**A worked example: the lattice parameter b of Ni2Pt2Si3Ge (Pm) as a function of the pressure**

Using PBEsol in VASP, we will search for the pressure at which the lattice parameter b of Ni2Pt2Si3Ge (Pm) comes to 3.472 Å, allowing a deviation of 0.002 Å. You cannot pick any value you like here. Runs are possible at 0, 2.5, 5, 7.5 and 10 GPa, and at no other settings.

Our first try is at 0 GPa, and it gives 3.497 Å. So far the value is too high. Since pressure usually shortens the lattice parameters, the next setting should lie on the side this points to, so we try 5 GPa. It gives 3.471 Å. This result is close enough to the target of 3.472 Å, and the search stops here after two runs. To hit 3.472 Å exactly, interpolation between the runs points to a setting of about 4.81 GPa.